Calculations with PBE in VASP 6.6.1 are used, one candidate at a time, to find which of 8 crystals of space group P3m1 reaches a shear modulus of 73.03 GPa, allowing 4.00 GPa. The table below lists the volume per atom for each candidate, taken from earlier calculations.

| candidate | volume per atom (Å³) |
|---|---|
| GaInSb2 | 33.26 |
| Ga2InBSb4 | 28.46 |
| Zn3HgTe4 | 31.28 |
| ScAlInN3 | 11.01 |
| MgZnCd2O4 | 14.59 |
| AlGaB2N4 | 8.57 |
| ZnBeTeSe | 23.17 |
| InBAsN | 15.31 |

Earlier results for crystals of space group P3m1 point to a tendency for the shear modulus to be lower when the volume per atom is larger, and the search makes use of this.

First to be calculated is MgZnCd2O4, which comes out at 28.17 GPa. The value is too low, which points to a smaller volume per atom. The next choice, AlGaB2N4 at 8.57 Å³, yields 129.52 GPa. A linear estimate through the previous two points places the target at a volume per atom near 11.93 Å³. Of the untried candidates, ScAlInN3 with 11.01 Å³ lies closest and comes out at 115.08 GPa. The search ends here without a match. Taken together, the results so far and the rule that guided the search place the volume per atom of the wanted crystal between 11.01 Å³ and 14.59 Å³, yet none of the untried candidates falls in that range. The closest value found was that of ScAlInN3, at 115.08 GPa.